This search looks for a crystal with a density of states near the Fermi level of 0.552 states/eV per atom, within 0.020 states/eV per atom, among 12 crystals that contain oxygen. Each candidate is calculated separately with PBE as implemented in SIESTA. Before these calculations, all structures were relaxed with LDA.

The candidates and their known mean atomic mass are listed below.

| candidate | structure | mean atomic mass (u) |
|---|---|---|
| La2RuBiO6 | Fm-3m | 68 |
| FeCoC2O6 | R-3 | 23 |
| SrTaNb2O6 | Amm2 | 55 |
| Ba2TaRuO6 | P4/mmm | 65 |
| VO2 | P4_2/mnm | 28 |
| TiGaO3 | R3c | 33 |
| Sr2NbSnO6 | P4/mmm | 48 |
| Sr2TiNbO6 | P4/mmm | 41 |
| BaLaFe2O6 | Fm-3m | 48 |
| HfMoCO | P3m1 | 76 |
| CaRu2PbO6 | I-42m | 55 |
| Li2InFeO4 | I-4m2 | 31 |

Earlier results for crystals that contain oxygen show that those with a higher mean atomic mass mostly have a lower density of states near the Fermi level. This guides the choice of candidates.

The first candidate is BaLaFe2O6, with a calculated density of states near the Fermi level of 0.313 states/eV per atom. With the value too low, the next choice is VO2, whose mean atomic mass of 28 u is lower. The calculation gives 0.785 states/eV per atom. From the last two results, a linear estimate locates the target at a mean atomic mass of about 38 u. Sr2TiNbO6, at 41 u, is the closest candidate left and gives 0.183 states/eV per atom. A linear estimate from the last two results puts the target near a mean atomic mass of 33 u. The nearest remaining candidate is TiGaO3 (33 u), which yields 0.543 states/eV per atom. This lies within the tolerance, which identifies this crystal as the one sought.